Using PET-OMat-S in UPET, I look for the biaxial strain in the (001) plane at which the density of Ti6CN5 (C2/m) equals 5.37 g/cm³, within 0.02 g/cm³. I can only run the calculations at -3, -1.5, 0, +1.5 and +3 %, so the answer must be picked from these settings.

The first calculation is at +1.5 %. It gives 5.15 g/cm³. The current result is too low. I use the fact that stretching a crystal usually lowers its density to choose the side, and run 0 %. The result is 5.26 g/cm³. Drawing a straight line through the last two results, I expect the target near -1.5 %. I run the closest available setting, -1.5 %, and get 5.37 g/cm³. That is within the tolerance, which ends the search.